**Selecting from crystals of space group R-3m a crystal with a wanted formation energy**

Which of these 10 crystals of space group R-3m reaches a formation energy of -1.99 eV/atom, within 0.08 eV/atom? Candidates are calculated singly with PBE in CP2K 2026.2.

Start from mean nearest-neighbour distance, known for each candidate from earlier calculations.

| candidate | mean nearest-neighbour distance (Å) |
|---|---|
| Zr3HfSe8 | 2.688 |
| HfTiO4 | 2.113 |
| MgCd2Ag4Sn | 2.902 |
| ScTiH4 | 1.937 |
| ScZrH4 | 2.063 |
| Zr3Sn3N8 | 2.158 |
| CsLi6BiO6 | 2.107 |
| TlCd3 | 3.187 |
| Hf5CO4 | 2.254 |
| CuW | 2.704 |

Earlier results for crystals of space group R-3m show that a larger mean nearest-neighbour distance mostly goes with a higher formation energy. This guides the choice. First, TlCd3. Its formation energy comes out as 0.04 eV/atom. To bring the value down, we choose a smaller mean nearest-neighbour distance. Hf5CO4 has 2.254 Å and gives -1.97 eV/atom. Its value matches -1.99 eV/atom within the tolerance, so this is the crystal looked for.